Among 14 crystals of three elements, we look for one whose minimum direct gap equals 1.787 eV, within 0.100 eV, calculating one candidate after another with AM05 in Elk 10.4.9. All calculations use structures relaxed beforehand with PBEsol.

The mean atomic mass of each candidate is already known and appears in the table below.

```
candidate	mean atomic mass (u)
In2AsP (P-4m2)	83.88
LiLuF4 (P2/c)	42.98
Cd2TeSe (R3m)	107.85
TaAgO3 (cubic perovskite)	67.36
CeSO (half-Heusler)	62.73
Pb3SeS2 (Immm)	127.45
ZrSn3S8 (R-3m)	58.65
TiPtSn (half-Heusler)	120.55
ZnPbS2 (Pmmn)	84.17
Al2InAs3 (I-4m2)	65.59
BaSr2O3 (P-3m1)	60.09
Sr3TeO2 (P-3m1)	70.41
Ca2TeSe (P-6m2)	71.68
KTaO3 (cubic perovskite)	53.61
```

Earlier results for crystals of three elements show that those with a higher mean atomic mass mostly have a smaller minimum direct gap. This guides the choice of the next candidate.

First, we calculate BaSr2O3 and obtain 2.747 eV.

To bring the result down toward the target, we choose a higher mean atomic mass: Ca2TeSe with 71.68 u, giving 1.810 eV.

With this result, the crystal matches the target, and the search finishes.